The question addressed is which of 10 crystals of four elements reaches a maximum zone-centre phonon frequency without LO shift of 121 cm⁻¹, within 20 cm⁻¹. The maximum zone-centre phonon frequency without LO shift is obtained candidate by candidate from PET-OMat-S calculations in UPET.

For all candidates, the mean atomic mass is available in advance, as shown below.

| candidate | structure | mean atomic mass (u) |
|---|---|---|
| LaScAl2O6 | I-42m | 33.4 |
| ScTaSbP | P-6m2 | 94.7 |
| Mn3Co3AsP2 | P-6 | 53.2 |
| ZrTaAlC | P-3m1 | 77.8 |
| Fe2CoPdB2 | Pma2 | 49.8 |
| TaMn6PtN2 | P4/mmm | 73.4 |
| ZnSn5Se5S | Pm | 90.5 |
| InAu4Sn2Sb | I4/mmm | 157.7 |
| K4ZnSeC | R3m | 44.7 |
| Al4Ni3Cu2Ir | P3m1 | 60.3 |

Earlier results for crystals of four elements show that those with a higher mean atomic mass mostly have a lower maximum zone-centre phonon frequency without LO shift. This guides the choice of candidates.

1. For ZrTaAlC, the first candidate, the maximum zone-centre phonon frequency without LO shift comes out as 636 cm⁻¹.
2. As the result exceeds the target, the next candidate should have a higher mean atomic mass. ScTaSbP, at 94.7 u, is chosen and yields 375 cm⁻¹.
3. Since the result is too high, the search moves to a higher mean atomic mass. The candidate InAu4Sn2Sb, whose mean atomic mass is 157.7 u, gives 113 cm⁻¹.

The calculation for InAu4Sn2Sb gives 113 cm⁻¹, which meets the target. The search thus ends after three runs.